### Which of the crystals of space group R3 that contain nickel reaches the target formation energy

The study searches 8 crystals of space group R3 that contain nickel for one with a formation energy of −0.595 eV/atom, within 0.020 eV/atom. We compute the formation energy for one candidate after another, using PBEsol in the unnamed code. We start from the mean atomic mass, which the table gives for each candidate.

```json
[
  {"candidate": "InNi2SbO6", "mean atomic mass (u)": 45.00},
  {"candidate": "TiNiBi2Se6", "mean atomic mass (u)": 99.83},
  {"candidate": "InNi2BiO6", "mean atomic mass (u)": 53.72},
  {"candidate": "TiNiBi2S6", "mean atomic mass (u)": 71.69},
  {"candidate": "InNi2AsO6", "mean atomic mass (u)": 40.31},
  {"candidate": "Ni3SeO6", "mean atomic mass (u)": 35.10},
  {"candidate": "InNi2PO6", "mean atomic mass (u)": 35.92},
  {"candidate": "Al4CoNi3", "mean atomic mass (u)": 42.87}
]
```

The search draws on earlier results for crystals of space group R3 that contain nickel, in which the formation energy is mostly higher where the mean atomic mass is higher.

1. For InNi2PO6, the first candidate, we obtain a formation energy of −1.337 eV/atom.
2. Too low. The next candidate, TiNiBi2S6, has a higher mean atomic mass (71.69 u) and yields −0.576 eV/atom.

The calculation on TiNiBi2S6 gives −0.576 eV/atom, which meets the target of −0.595 eV/atom. The search ends after two runs.